We sought the crystal among 15 crystals that contain phosphorus whose formation energy is -1.16 eV/atom, within 0.09 eV/atom. The formation energy was calculated for one candidate at a time with PBEsol in VASP 6.6.1. For each candidate, the volume per atom has been calculated previously. The values are collected below.

| candidate | volume per atom (Å³) |
|---|---|
| B5P4N (Cm) | 10.3 |
| GaIn4As4P (I-4m2) | 26.5 |
| CaZn2AsP (P2/m) | 21.2 |
| ZnGeAsP (I2_12_12_1) | 21.0 |
| VPO4 (Cmcm) | 10.6 |
| NaPF6 (Fm-3m) | 14.9 |
| In4SbAs2P (I-4) | 29.0 |
| Ga4Sb2AsP (R3m) | 24.9 |
| YAl3P3N (Cm) | 19.4 |
| Ga2In3P5 (Imm2) | 23.1 |
| AlGa4InP6 (P3m1) | 21.0 |
| Zr4As5P3 (Pm) | 17.7 |
| LaFePS (P4/nmm) | 17.7 |
| Al3In2P5 (R3m) | 22.3 |
| Zn4SiSn3P8 (C2) | 21.4 |

Earlier results for crystals that contain phosphorus show that those with a larger volume per atom mostly have a higher formation energy. This trend guides the choice of candidates.

1. VPO4 was calculated first and gave a formation energy of -2.31 eV/atom.
2. The value was too low. The next candidate, LaFePS, has a larger volume per atom of 17.7 Å³, and it gave -1.18 eV/atom.

It is therefore the crystal that was looked for. The search required two runs.